# Adjusting biaxial strain in the (001) plane to reach a target density in W3MoO12 (P4)

We want the biaxial strain in the (001) plane at which W3MoO12 (P4) has a density of 6.60 g/cm³, with a tolerance of 0.01 g/cm³. Each run is a PBEsol calculation in VASP 6.6.1. The available settings are -1.5, -1, -0.5 and 0 %. Values between them cannot be run.

Starting at 0 %, the calculation gives 6.44 g/cm³. The next run uses −1 % and gives 6.55 g/cm³. This choice follows from two facts: the value so far is too low, and stretching a crystal usually lowers its density. A linear estimate from the last two runs puts the target near −1.45 %. We use the closest available setting, −1.5 %. It gives 6.60 g/cm³. This is within the tolerance, so the search ends.